# Selection of a candidate from crystals of three elements on the basis of elastic constant C12

This section describes a search among 14 crystals of three elements for an elastic constant C12 of 40.07 GPa (tolerance 6.00 GPa). Candidates were calculated sequentially with MACE-MPA-0+D3(BJ) in MACE. The table below gives the mean nearest-neighbour distance of each candidate, taken from earlier calculations.

```
candidate  structure  mean nearest-neighbour distance (Å)
Si7SnC8         P3m1                                 1.90
GaAlP2         P-4m2                                 2.36
ScAlO3           R32                                 1.96
Ta2W2O11        R-3m                                 1.84
ZrPtS4          P3m1                                 2.47
ZrGeO4       P-42_1m                                 1.95
PaYO4       I4_1/amd                                 2.31
Li7Au2N3        R-3m                                 2.02
Zn3CdO4          R3m                                 2.00
NbGaO4         P-4m2                                 1.94
Cs5SeCl3       P-62m                                 3.31
Ce2TiO6        P-3m1                                 2.18
Cs2RbI3       I4/mmm                                 3.71
La2Si2O7       Fd-3m                                 1.96
```

Earlier results for crystals of three elements show that those with a larger mean nearest-neighbour distance mostly have a lower elastic constant C12, and this trend was used to guide the choice of candidates. The first candidate is Si7SnC8, for which the elastic constant C12 comes out at 129.81 GPa. This is too high, so a crystal with a larger mean nearest-neighbour distance was chosen next: GaAlP2, with a mean nearest-neighbour distance of 2.36 Å. It gives 43.06 GPa. This is the crystal sought, identified after two runs.